Candidate search by formation energy across crystals that contain germanium

This memo reports a search among 11 crystals that contain germanium for one with a formation energy of -2.86 eV/atom, to within 0.03 eV/atom. Candidates are calculated one after another with PBEsol using the unnamed plane-wave code. For each candidate, the volume per atom is already known from earlier calculations:

| candidate | volume per atom (Å³) |
|---|---|
| SrCdGe (P-6m2) | 26.96 |
| Si2Ge3 (R3m) | 21.56 |
| ThGeO4 (I4_1/a) | 12.61 |
| Ni2PdRuSi2Ge2 (Pm) | 13.53 |
| CdGeAsP (R3m) | 24.13 |
| MnCoPtGe (F-43m) | 13.22 |
| Ni4Pt4Ge3Sn5 (Pm) | 17.15 |
| Ge4Sn (I-4m2) | 25.12 |
| HfTaV2Ge2 (P4mm) | 15.45 |
| Si3Ge2C (P3m1) | 17.28 |
| MnZnGe (P4/nmm) | 14.08 |

As earlier results for crystals that contain germanium show, a larger volume per atom usually means a higher formation energy. Candidates are chosen with this in mind.

Ni2PdRuSi2Ge2 was calculated first and gives -0.48 eV/atom. Next, ThGeO4, picked for its smaller volume per atom of 12.61 Å³ because the last value was too high. It returns -2.84 eV/atom. The crystal meets the requirement, so no further candidates are checked. Total: two runs.